So, for GaN (wurtzite), we're looking for the strain along [11-20] under uniaxial stress where the maximum zone-centre phonon frequency without LO shift comes out at 691.82 cm⁻¹, within 0.60 cm⁻¹. Each run is an r2SCAN calculation in the unnamed plane-wave code. The runs available to us cover -1.2, 0, +1.2 and +2.4 %, and nothing in between.

We start at 0 % and get 696.64 cm⁻¹. Too high, then. With a single point there's no telling which direction helps, so we try +1.2 % and get 693.27 cm⁻¹. Right direction, but not far enough yet. Next is +2.4 %, further along, with 690.03 cm⁻¹. So the search ends without a hit. +1.2 % and +2.4 % are neighbours, and 691.82 cm⁻¹ falls between their results, but neither is within the tolerance. The closer one is +1.2 %, at 693.27 cm⁻¹. A straight line between the two reaches 691.82 cm⁻¹ at about +1.7 %.